### Band gap of GaInTeSe (single layer) as a function of biaxial strain in its plane

For GaInTeSe (single layer), the band gap is to be brought to 0.553 eV within 0.010 eV by choosing the biaxial strain in its plane. Runs use PBEsol in Quantum ESPRESSO 7.5. The available settings are -1.2, 0, +1.2 and +2.4 %, and no others.

First run at 0 %: the result is 0.389 eV. This falls short, but a single run gives no direction. A second run, at -1.2 %, gives 0.315 eV. Drawing a straight line through the last two results puts the target near +2.7 %. At +2.4 %, the nearest available, the value is 0.548 eV. That is within the tolerance, so the search ends here.